**Biaxial strain in the (0001) plane as a control on the maximum zone-centre phonon frequency without LO shift of InCuO2 (P6_3/mmc)**

For InCuO2 (P6_3/mmc), the question is which biaxial strain in the (0001) plane yields a maximum zone-centre phonon frequency without LO shift of 726.71 cm⁻¹ within 0.40 cm⁻¹. Calculations with r2SCAN+D3(BJ), carried out in the unnamed plane-wave code, provide the answer. Calculations are available only at the following settings: 0, +1.2, +2.4 and +3.6 %.

The search opens with a run at +1.2 %, which gives 729.87 cm⁻¹. The value is too high, but with only one point the direction is unclear. A run at 0 % gives 732.87 cm⁻¹. From a linear estimate based on the last two runs, the target should lie near +2.5 %. A run at the nearest available setting, +2.4 %, gives 726.92 cm⁻¹. The value falls within the tolerance, and the search stops here, having used three runs.